Let us find, among 12 crystals of space group P2_1/m that contain oxygen, one whose band gap is 7.2 eV within 0.2 eV. We calculate the candidates one by one with mBJ in VASP. All crystal structures were first relaxed with PBEsol, and the calculations were then done on those structures. To guide the choice, we use the mean atomic mass, which is known for all candidates:

\begin{tabular}{lr}
\hline
candidate & mean atomic mass (u) \\
\hline
MgGe3O4 & 38.3 \\
KClO3 & 24.5 \\
LaYO3 & 55.2 \\
GeSnO4 & 42.6 \\
K2BiPCO7 & 36.8 \\
Mn2SO & 39.5 \\
Na3MnPCO7 & 21.5 \\
RbSO2F & 33.7 \\
Y2Si2O7 & 31.5 \\
KIO3 & 42.8 \\
NaHO & 13.3 \\
LaAlO3 & 42.8 \\
\hline
\end{tabular}

To choose the next candidate, we use a trend from earlier results for crystals of space group P2_1/m that contain oxygen: where the mean atomic mass is higher, the band gap is mostly smaller.

As a first try we take RbSO2F. The calculated band gap is 5.9 eV. This is too low, so a crystal with a lower mean atomic mass is chosen next: KClO3, with a mean atomic mass of 24.5 u. It gives 7.3 eV. So this crystal is the one we were looking for.